## Finding a target formation energy among crystals that contain gallium

To find which of 11 crystals that contain gallium reaches a formation energy of −0.547 eV/atom within 0.050 eV/atom, the formation energy is calculated for one candidate after another with PBEsol in VASP 6.6.1. The following table gives the known mean atomic mass of every candidate.

| candidate | mean atomic mass (u) |
|---|---|
| Al3Ga3Sb5As (P3m1) | 81.15 |
| Ga2CS (P3m1) | 45.88 |
| Al3Ga2Sb3As2 (R3m) | 73.55 |
| Sc3Ta3Ga2N2 (Amm2) | 84.52 |
| Y2AlGaO6 (P-6m2) | 37.05 |
| Al2GaInP4 (P3m1) | 45.30 |
| AlGa5Sb3P3 (R3) | 69.48 |
| Ga4CO4 (Cmc2_1) | 39.43 |
| TaGaN2O (C2/m) | 58.94 |
| YSc3Ga3N7 (R3m) | 37.93 |
| Ga4CdAs4S (R3m) | 72.30 |

Earlier results for crystals that contain gallium show that those with a higher mean atomic mass mostly have a higher formation energy. This guides the choice.

The first candidate is Ga4CO4, with a calculated formation energy of −1.406 eV/atom.

The value is below the target, so Ga2CS comes next. Its mean atomic mass, 45.88 u, is higher, and its result is −0.063 eV/atom.

A linear estimate from the last two results gives a mean atomic mass of about 43.56 u. The closest remaining candidate is Al2GaInP4 (45.30 u), which yields −0.411 eV/atom.

The search ended without a match. The wanted crystal should have a mean atomic mass between 39.43 u and 45.30 u. None of the untried candidates lies in this interval. Closest: Al2GaInP4, with −0.411 eV/atom.